The search covers 15 crystals that contain nitrogen and seeks a minimum direct gap of 3.58 eV, within 0.10 eV, using LDA in ABINIT 10.8.3 for one candidate after another. Before these calculations, a relaxation with r2SCAN fixed the crystal structures. The candidates and their known mean atomic masses are as follows.

| candidate | structure | mean atomic mass (u) |
|---|---|---|
| Al2GaInN4 | Pm | 37 |
| Sc3InN4 | P4/mmm | 38 |
| Sc4InN5 | I4/m | 36 |
| Zr3Sn3N8 | R3 | 53 |
| Sc3GaN4 | R-3m | 33 |
| In3BN4 | R-3m | 51 |
| Sc3GaIn4N8 | P3m1 | 48 |
| AlIn3N4 | Pm | 53 |
| Hf2N2O | I4/mmm | 80 |
| RbN3 | P4/mmm | 32 |
| YIn5N6 | P-3m1 | 62 |
| Li2SnN2 | P-3m1 | 32 |
| GaN | rock salt | 42 |
| YAl4N5 | I4/m | 27 |
| MgGeN2 | R-3m | 31 |

For crystals that contain nitrogen, earlier results link a higher mean atomic mass to a smaller minimum direct gap in most cases. The choice of the next candidate follows this trend.

The search starts with GaN, whose minimum direct gap comes out at 2.83 eV.

Since the value lies below the target, the search picks RbN3, whose mean atomic mass of 32 u is lower. It gives 3.60 eV.

The crystal therefore fits the target, which ends the search.